Calculations with LDA in SIESTA are made one candidate at a time, to find which of 13 crystals of space group R3m that contain nitrogen has a density of 8.2 g/cm³, within 0.2 g/cm³.

The table below lists the mean atomic mass of each candidate, known beforehand.

| candidate | mean atomic mass (u) |
|---|---|
| ZnSnN2 | 53 |
| AlBAsN | 32 |
| MgSnN2 | 43 |
| AlIn4N5 | 56 |
| Sc4GaN5 | 32 |
| B2PN | 17 |
| TiNbN2 | 42 |
| HfTiN2 | 64 |
| TiNbCN | 42 |
| NbVCN | 42 |
| Ga2PN | 46 |
| YScIn2N4 | 52 |
| Hf2Ti2TaN5 | 70 |

Among crystals of space group R3m that contain nitrogen, a higher mean atomic mass has mostly gone together with a higher density in earlier results, and that pattern guides the search.

1. First up is NbVCN, with a result of 7.3 g/cm³.
2. To bring the value up, a crystal with a higher mean atomic mass is chosen: Ga2PN, at 46 u. It gives 5.0 g/cm³.
3. The result for Ga2PN moved away from the target, against the rule of thumb, so mean atomic mass is not all that counts. The search goes on. Since the value is below the target, Hf2Ti2TaN5 follows, its mean atomic mass of 70 u being higher. It returns 11.5 g/cm³.
4. A linear estimate aims at a mean atomic mass of about 58 u, and AlIn4N5, at 56 u, is the nearest candidate remaining. It gives 6.5 g/cm³.
5. A straight line through the last two results puts the target at a mean atomic mass of about 61 u. Of the candidates left, HfTiN2 comes nearest (64 u), and it gives 8.2 g/cm³.

This crystal fits, and the search ends here.